Which of 10 crystals of three elements has a band gap of 1.51 eV within 0.06 eV? To answer this, candidates were calculated one after another using LDA as implemented in ABINIT 10.8.3. The crystal structures had previously been relaxed with r2SCAN.

Known values of mean atomic mass for the candidates are collected in the table below.

```
candidate,structure,mean atomic mass (u)
Ga2SbP,R3m,73
SrPtSn3,I4mm,128
LiInS2,R-3m,46
In5Sb3P2,Imm2,100
B2AsP,R3m,32
Cd3SeS2,P3m1,80
Sr2AuP,Heusler,101
Al2AsP,P-4m2,40
CaWSe4,I4_1/a,90
HfSiO4,P-4m2,45
```

Earlier results for crystals of three elements show that those with a higher mean atomic mass mostly have a smaller band gap, and this trend was used to guide the choice of candidates.

The first candidate is HfSiO4, for which the band gap comes out at 2.42 eV. The value lies above the target. The next candidate, Cd3SeS2, has a higher mean atomic mass of 80 u and yields 0.45 eV. As the result falls short of the target, we turned to LiInS2, whose mean atomic mass is lower (46 u). The calculated value is 1.50 eV. Its value matches the target of 1.51 eV within the tolerance, so this is the crystal being looked for.